The question is at which biaxial strain in the (001) plane the mean nearest-neighbour distance of Sc2BC2 (I4/mmm) reaches 1.7794 Å, within 0.0005 Å. Calculations with PBEsol in VASP answer it. Runs are available only at the following settings: -0.75, 0, +0.75 and +1.5 %.

At 0 % the result is 1.7760 Å. The target is higher. With one run only, the way to go is unclear. The next run is at +0.75 %. It gives 1.7727 Å.

By a linear estimate, the target lies near −0.77 %. The next run uses −0.75 %, which is nearest. It gives 1.7794 Å. The tolerance is met. The search is complete after three runs.